Which of the 11 films that contain silicon has a work function of 4.431 eV, within 0.040 eV? To answer this, candidates were calculated one after another with r2SCAN in the unnamed code.

Values of mean nearest-neighbour distance for each candidate, taken from earlier calculations, are listed below.

| candidate | crystal structure | film | mean nearest-neighbour distance (Å) |
|---|---|---|---|
| Ti2PdSi2Ge(010) | – | 9 Å, Pd at the surface | 2.549 |
| Si6GeC(11-20) | R3m | 5.5 Å | 2.163 |
| HfTiMo2Si4(100) | C2/m | 6.3 Å | 2.443 |
| CoSi2(110) | fluorite | 5.6 Å | 2.274 |
| NiPdSiGe(100) | Pmn2_1 | 10.3 Å | 2.334 |
| TiTa2Si2(100) | P4/mbm | 6.6 Å | 2.516 |
| W2MoSi5Ge(010) | Cm | 6.8 Å | 2.536 |
| Th3Si2(101) | P4/mbm | 7.3 Å | 2.800 |
| ZrSi2(001) | Cmcm | 9.2 Å | 2.527 |
| Ni8PtSi2Ge(010) | – | 10 Å, Pt at the surface | 2.309 |
| CoNi2Si6(100) | I4/mmm | 3.8 Å | 2.249 |

For films that contain silicon, previous calculations indicate that those with a larger mean nearest-neighbour distance mostly have a smaller work function, and the next candidate was chosen on this basis.

We began with Th3Si2(101), for which the work function was calculated to be 3.174 eV. Since the value was too low, NiPdSiGe(100) was calculated next, its mean nearest-neighbour distance of 2.334 Å being smaller. The result was 4.636 eV. Fitting a straight line to the last two results suggests a mean nearest-neighbour distance of roughly 2.399 Å. HfTiMo2Si4(100), at 2.443 Å, is the closest of the candidates left and gave 3.932 eV. On the basis of the results obtained so far and the rule that guided the search, the sought crystal should have a mean nearest-neighbour distance between 2.334 Å and 2.443 Å. None of the untried candidates falls within this range. The closest value found was that of NiPdSiGe(100), at 4.636 eV.